Which share of Mo replaced by Hf gives TiTa3Mo4 (Cmm2) a distance to the site's neighbours of 2.959 Å, to within 0.007 Å? Calculations with MACE-MPA-0 in MACE are used to find out. Consider only 0, 6.25, 12.5 and 25 %, since runs at any other setting are not possible here.

The first run, at 25 %, gives 3.103 Å. At the outermost setting the value is too high. The remaining candidates all lie on one side, and the next is 6.25 %. This run gives 2.994 Å.

A linear estimate based on the last two runs gives about 0.2 %. At 0 %, the nearest available setting, the result is 2.956 Å. This lies within the tolerance, and the search ends.